Target: a volume per atom of 23.6 Å³ ± 0.6 Å³, sought among 11 crystals of space group P6_3/mmc that contain tin. Each candidate is a separate PBEsol calculation in VASP. For reference, the mean atomic mass of every candidate is given below.

```
candidate  mean atomic mass (u)
SnTe2                    124.64
Mn3Sn                     70.88
SnSe                      98.84
GaSn3                    106.46
Ti3Sn                     65.58
GeSn2                    103.35
CuSn3                    104.92
Ge2Sn                     87.99
SnO                       67.35
Nb2SnC                    79.13
Ti2Sn                     71.48
```

Among crystals of space group P6_3/mmc that contain tin, a higher mean atomic mass has mostly gone with a larger volume per atom in earlier results. The search used this as a guide.

First candidate: Nb2SnC, 15.5 Å³.

With the result too low, the next choice is GaSn3, which has a higher mean atomic mass (106.46 u). The calculation gives 24.4 Å³.

On a linear estimate the target corresponds to a mean atomic mass of about 104.00 u. Among those left, GeSn2 lies closest with 103.35 u. Its result is 23.5 Å³.

The search ends with this crystal, whose result is within the tolerance.